Locating a given electron affinity among films with (100) faces

This record addresses the following question: which of 13 films with (100) faces has an electron affinity of 3.88 eV, within 0.06 eV? The electron affinity is calculated for one candidate at a time with PBEsol in GPAW.

For reference, the band gaps of the candidates, taken from earlier calculations, are as follows.

```
candidate       crystal structure                     film  band gap (eV)
YAlO3(100)                   Pnma                    8.0 Å          3.510
K2S3(100)                  Cmc2_1                    7.1 Å          1.656
GeTe(100)                       –  12 Å, Ge at the surface          0.451
Ge2Sb2Te5(100)                P-1                   10.2 Å          0.173
YSc2InN4(100)              I4/mmm                   11.6 Å          0.914
SrTiO3(100)                I4/mcm                   11.0 Å          2.523
Ba2CaB2O6(100)               C2/m                    8.4 Å          3.089
GePbSeS(100)               Pmn2_1                   10.2 Å          0.495
ZnO(100)                 P4_2/mnm                   11.1 Å          0.960
Ga3In2As5(100)                 C2                   18.5 Å          0.861
AlGa2Sb3(100)                Imm2                    4.3 Å          1.109
SrCaTi2O6(100)              I-42m                    8.1 Å          2.481
Mg3H2Cl4(100)              I4/mmm                    3.6 Å          4.271
```

The choice of candidate is guided by earlier results for films with (100) faces: where the band gap is larger, the electron affinity is mostly smaller. The first candidate is ZnO(100), with an electron affinity of 4.77 eV. As the result exceeds the target, the next candidate should have a larger band gap. SrCaTi2O6(100), with 2.481 eV, yields 3.73 eV. Too low, so the search moves to a smaller band gap. K2S3(100), with 1.656 eV, gives 3.01 eV. The result for K2S3(100) does not follow the rule of thumb and lies further from the target. The band gap alone is thus an incomplete guide. Since the result is below target, AlGa2Sb3(100) is chosen for its smaller band gap of 1.109 eV. It gives 3.85 eV. The result is close enough to 3.88 eV, so this is the crystal that was looked for. The search took four runs.